Dependence of the density of MgZn2SnO4 (C2/m) on pressure

The aim is to find the pressure at which the density of MgZn2SnO4 (C2/m) reaches 6.487 g/cm³, within 0.040 g/cm³. Calculations with PBE+D3(BJ) in SIESTA are used to answer this. Calculations are available only at 0, 4, 8 and 12 GPa, so the question can be answered only for these settings.

For the first run, at 0 GPa, the value obtained is 5.932 g/cm³.
As the result is too low and pressure raises the density, the search moves to 4 GPa. That run gives 6.161 g/cm³.
A straight line through the last two runs reaches the target at about 9.7 GPa. The nearest available setting is 8 GPa, which gives 6.374 g/cm³.
According to a linear estimate from the last two runs, the target lies at about 10.1 GPa. A run at the nearest available setting, 12 GPa, gives 6.555 g/cm³.
The target 6.487 g/cm³ falls between the results for 8 GPa and 12 GPa, which are adjacent settings. Both miss the tolerance. Closest: 12 GPa, at 6.555 g/cm³. A straight line between the two results crosses the target near 10.5 GPa.